The surface energy of TaP2 (C2/m) as a function of thickness of a film with (100) faces

Our task is to find the thickness of a film with (100) faces that brings the surface energy of TaP2 (C2/m) to 2.510 J/m², within 0.008 J/m². Each trial is a calculation with PBEsol, run in GPAW 26.7.0. Not every setting can be computed. The runs are limited to 3.9, 7.7, 11.6 and 15.4 Å.

The search begins at 15.4 Å, and this run gives 2.663 J/m². The first setting tried was the outermost one available. The value it produced was too high. Only one direction is left open. The next run uses 7.7 Å and returns 2.633 J/m². Still short of the target, we push on in the same direction. At 3.9 Å the value is 2.512 J/m². This meets the target of 2.510 J/m² within the tolerance. The search took three runs.